Finding the strain along [110] under uniaxial stress that gives MgSiP2 (I-42d) a chosen minimum direct gap

We searched for the strain along [110] under uniaxial stress that gave MgSiP2 (I-42d) a minimum direct gap of 1.521 eV, within 0.009 eV. The calculations used r2SCAN+D3(BJ) in the unnamed plane-wave code. We did not relax the structures here. That had been done earlier with r2SCAN. Runs were possible only at -2, -1, 0, +1 and +2 %.

The first run was at -1 %. It gave 1.661 eV.
The value lay above the target. One run could not tell us which way to move. At 0 %, we got 1.617 eV.
Fitting a straight line to the last two points gave about +2.2 %. At +2 %, the nearest available setting, the value was 1.517 eV.
The target was 1.521 eV, and this result fell within the tolerance. The search ended.